Search over 10 crystals that contain indium. Target minimum direct gap: 0.89 eV within 0.06 eV. Each candidate is a separate SCAN calculation in VASP. Structures come from an earlier relaxation with r2SCAN. Each candidate's mean atomic mass is known in advance:

\begin{tabular}{lrr}
\hline
candidate & structure & mean atomic mass (u) \\
\hline
AlGaIn2N4 & R3m & 47.80 \\
In2TeS & Ima2 & 97.32 \\
AlIn2AsN4 & Pm & 48.45 \\
Al3InAsP3 & Pmm2 & 45.45 \\
Al3Ga2In3P8 & Cm & 50.79 \\
InAgS2 & Pna2\_1 & 71.70 \\
InTe & I4/mcm & 121.21 \\
AlIn2As2P & Imm2 & 72.91 \\
Ba4NbInO8 & C2/m & 63.22 \\
AlIn3As4 & Cm & 83.89 \\
\hline
\end{tabular}

Guide for this search: among crystals that contain indium, those with a higher mean atomic mass mostly have a smaller minimum direct gap. This comes from earlier results. AlIn3As4 is calculated first. It gives 0.43 eV. Too low. So the next pick has a lower mean atomic mass. InAgS2, with 71.70 u, gives 0.89 eV. This is the crystal the search was for. The search ends.